This section determines the pressure at which H8C14N (C2/c) attains a maximum zone-centre phonon frequency without LO shift of 3177 cm⁻¹, within 4 cm⁻¹, using rVV10 calculations carried out in the unnamed plane-wave code. Calculations are available at 0, 1.5, 3, 4.5 and 6 GPa and at no other settings.

Starting at 0 GPa gives a value of 3129 cm⁻¹. Too low a value from the first run, made at the end of the available range, leaves only one direction open. The next run therefore uses 3 GPa and gives 3179 cm⁻¹. The target of 3177 cm⁻¹ is thereby met within the tolerance, after two runs in all.